# Finding a crystal among films that contain lithium that has the wanted ionisation energy

To find an ionisation energy of 4.392 eV within 0.070 eV among 9 films that contain lithium, we calculated the candidates one at a time with PBEsol in Quantum ESPRESSO 7.5. The band gap of every candidate is already known from earlier calculations:

```
candidate         crystal structure    film  band gap (eV)
Li2SnO3(100)                 Cmc2_1  10.1 Å            2.3
Na2LiN3O6(010)                 Imm2  15.4 Å            2.1
Li2HCl(10-10)                  R-3m   5.8 Å            3.8
CaLiGaAs2(11-20)               P3m1   6.2 Å            0.7
LiBr(001)                 rock salt  16.2 Å            4.9
Li2GeO3(100)                 Cmc2_1   9.6 Å            3.8
LiScS2(11-20)                 P-6m2  17.4 Å            1.2
Li3Al2GaO6(100)                C2/m   4.3 Å            2.3
BaLi4P2(110)               I4_1/amd   8.2 Å            0.2
```

Earlier results for films that contain lithium show that those with a larger band gap mostly have a higher ionisation energy. This helps decide which candidate to try next.

1. We start with LiScS2(11-20), which gives 5.033 eV.
2. That is too high, so next comes a crystal with a smaller band gap: BaLi4P2(110), at 0.2 eV. It gives 3.365 eV.
3. Going by a linear estimate through the last two results, the target needs a band gap of about 0.8 eV. Next is CaLiGaAs2(11-20), closest at 0.7 eV, which gives 4.410 eV.

This crystal is the one we were after, and the search ends.